# The biaxial strain in the (010) plane at which Ta3CN2 (Amm2) reaches a given density

The runs below search for the biaxial strain in the (010) plane that gives Ta3CN2 (Amm2) a density of 13.85 g/cm³, allowing 0.01 g/cm³ either way. They were done with PBE in CP2K 2026.2. Calculations exist at 0, +0.5, +1 and +1.5 %. Settings in between were not run.

Starting at +1 %, the calculation gives 13.67 g/cm³.

We know that stretching a crystal usually lowers its density. With the value so far too low, the next run is placed at 0 %. It gives 13.85 g/cm³.

That lies close enough to the target of 13.85 g/cm³, so no further runs are needed.